For TiTa2VC4 (C2/m), the strain along [010] under uniaxial stress is to be found at which the mean nearest-neighbour distance comes to 2.1343 Å, with a tolerance of 0.0006 Å. The runs are done with PET-OMAD-S in UPET. Only the settings -2.4, -1.2, 0, +1.2 and +2.4 % can be used for the runs.

A starting run at 0 % yields 2.1439 Å. Because stretching a crystal usually moves its atoms apart, a value that is too high indicates on which side the next setting should lie. The setting −2.4 % was taken and yielded 2.1342 Å. This result is accepted, as it falls within the tolerance of the target. The search required two runs. Between the runs, interpolation gives about −2.38 % for exactly 2.1343 Å.